**Selecting one of the crystals of four elements by its mean nearest-neighbour distance**

Which of 10 crystals of four elements has a mean nearest-neighbour distance of 2.173 Å, within 0.030 Å? To answer this, we calculate the mean nearest-neighbour distance of one candidate after another with WC in Quantum ESPRESSO 7.5.

The mean atomic mass of each candidate is already known and is listed below.

\begin{tabular}{lrr}
\hline
candidate & structure & mean atomic mass (u) \\
\hline
Ba2TiTaO6 & Fm-3m & 59.95 \\
Cd4Te2SeS & P3m1 & 101.98 \\
TiSnPb2O6 & P4mm & 67.70 \\
K2TaNbO6 & Fm-3m & 44.80 \\
GeBiSbSe4 & I-4m2 & 102.75 \\
AlGaCu2O4 & P-3m1 & 35.97 \\
AlCoCuIr & F-43m & 85.42 \\
AlGaSbAs & P3m1 & 73.35 \\
NaLiZnS2 & I-4m2 & 31.89 \\
SrHfSb2Te2 & P4mm & 127.47 \\
\hline
\end{tabular}

Earlier results for crystals of four elements show that those with a higher mean atomic mass mostly have a larger mean nearest-neighbour distance as well. This guides the choice of the next candidate.

Starting with AlCoCuIr, we obtain 2.517 Å. Since the value is too high, the next candidate should have a lower mean atomic mass. We choose Ba2TiTaO6 (59.95 u), which gives 2.186 Å. This meets the requirement, and the search is complete after two runs.